This memo describes a search for the share of Si replaced by As at which NiSi (Pnma) has a density of states near the Fermi level of 0.37 states/eV per atom, within 0.01 states/eV per atom. Each run is a calculation with PBEsol in Quantum ESPRESSO. Runs are possible at 0, 6.25, 12.5 and 25 % and at no other setting.

At 12.5 %, the first calculation gives 0.32 states/eV per atom.

That is below the target, but one point does not tell which way to go. A run at 0 % gives 0.27 states/eV per atom.

Drawing a straight line through the last two results gives about 25.0 % for the target. The closest setting that can be run is 25 %. It gives 0.37 states/eV per atom.

This meets the tolerance, and no further runs are needed.

For reference, all runs are collected in the following table in the order they were made.

| share replaced (%) | DOS within 0.4 eV of the Fermi level (states/eV per atom) |
|---|---|
| 12.5 | 0.32 |
| 0 | 0.27 |
| 25 | 0.37 |